Which of these 9 crystals of space group P4/mmm has a Young's modulus of 42.2 GPa, within 10.0 GPa? We calculate the Young's modulus with PET-MAD-S 1.6 in UPET 0.3.1, one candidate at a time.

Earlier calculations provide the mean nearest-neighbour distance for all candidates, listed here.

| candidate | mean nearest-neighbour distance (Å) |
|---|---|
| Cs2SnPbCl6 | 3.03 |
| NaAgBr2 | 2.92 |
| Lu6ZnPbC2 | 2.54 |
| YInF6 | 2.10 |
| RbLiAu2 | 2.97 |
| ZrTiN2 | 2.22 |
| Al2RhRu | 2.58 |
| TiNbB2 | 2.28 |
| Na2TiWO6 | 2.02 |

The search is guided by a trend seen in earlier results for crystals of space group P4/mmm, where a larger mean nearest-neighbour distance mostly goes with a lower Young's modulus. We start with Al2RhRu. Its Young's modulus is 297.3 GPa. Too high. We therefore choose Cs2SnPbCl6, with a larger mean nearest-neighbour distance of 3.03 Å, and obtain 25.6 GPa. Drawing a straight line through the two latest results, we expect the target at a mean nearest-neighbour distance of about 3.00 Å. We take RbLiAu2, at 2.97 Å, and obtain 31.6 GPa. That is too low, so we turn to a crystal with a smaller mean nearest-neighbour distance: NaAgBr2, with 2.92 Å. It gives 35.6 GPa. This result agrees with 42.2 GPa within the tolerance, and the search ends with this crystal after four runs.